MACE-MPA-0+D3(BJ) calculations in MACE locate the share of In replaced by Al that gives GaIn5Se6 (single layer) a formation energy of -0.619 eV/atom, within 0.008 eV/atom. The available runs cover 0, 20, 60, 80 and 100 % and no settings in between.

The first run, at 60 %, gives -0.561 eV/atom. That lies above the target. One run cannot show which way to move, so the next run goes to 20 % and gives -0.487 eV/atom. The linear estimate from the last two runs puts the target near 91 %. We run the closest setting, 100 %, and get -0.624 eV/atom. The result lies within the tolerance, which ends the search after three runs.